Sought: the biaxial strain in the (0001) plane at which NbSi5Ge3C3 (P3m1) has a density of 4.03 g/cm³, within 0.01 g/cm³. Calculations with PBE in Quantum ESPRESSO. Calculations can be run at 0, +1.2, +2.4 and +3.6 % and at no other settings.

Run 1 at +2.4 %: 4.10 g/cm³. It is known that stretching a crystal usually lowers its density. With the value too high, this favours +3.6 %, which gives 4.03 g/cm³. That matches 4.03 g/cm³ within tolerance, and the search stops here, after two runs.